The aim is a bulk modulus of 40.1 GPa for LiMgAs (half-Heusler), within 0.8 GPa, by changing the share of As replaced by Bi. Each setting was calculated with PBEsol, using SIESTA. One thing to be aware of is that the setting cannot be varied freely. Runs are possible at 0, 25, 50, 75 and 100 % and at no other values.

At 0 %, the starting point, the result is 47.5 GPa. Starting at an extreme setting has a useful consequence here: the value was too high, so every remaining candidate lies on the same side. The next run used 25 % and returned 45.5 GPa.

The last two points, joined by a straight line, hit the target at about 92 %. The nearest setting to that is 100 %, which comes out at 31.6 GPa. Drawing a straight line through the last two results puts the target at roughly 54 %. The closest setting I could use is 50 %, and it gives 40.2 GPa. This result is within the tolerance, which ends the search.